# Matching a wanted Debye temperature across crystals that contain cadmium

We search 10 crystals that contain cadmium for a Debye temperature of 308 K, allowing 6 K. One candidate at a time is calculated with PET-MAD-S 1.6 in UPET 0.3.1. Previous calculations supply the mean nearest-neighbour distance for all candidates. They are collected in the following table.

| candidate | structure | mean nearest-neighbour distance (Å) |
|---|---|---|
| Cd2Hg5S7 | R3m | 2.5587 |
| Mg2Cd4HgSe7 | R3m | 2.6222 |
| Al4Cd2Se5S3 | Cm | 2.4987 |
| Cd2Sn2Sb3P | C2 | 2.6655 |
| CdTe | wurtzite | 2.8388 |
| Zn2Cd3HgTe6 | P1 | 2.7111 |
| MgCdSeS | Pmm2 | 2.5143 |
| MgCd4S5 | I-4 | 2.4958 |
| ZnCd3TeSe2S | Pm | 2.5328 |
| BeCdSeS | Pmm2 | 2.2885 |

The choice of candidate rests on a trend from earlier results for crystals that contain cadmium. Those with a larger mean nearest-neighbour distance mostly show a lower Debye temperature.

First comes Cd2Hg5S7, whose Debye temperature is 153 K. The value falls short of the target. A crystal with a smaller mean nearest-neighbour distance is next, BeCdSeS with 2.2885 Å, and it gives 311 K. This is the crystal sought. It was found after two runs.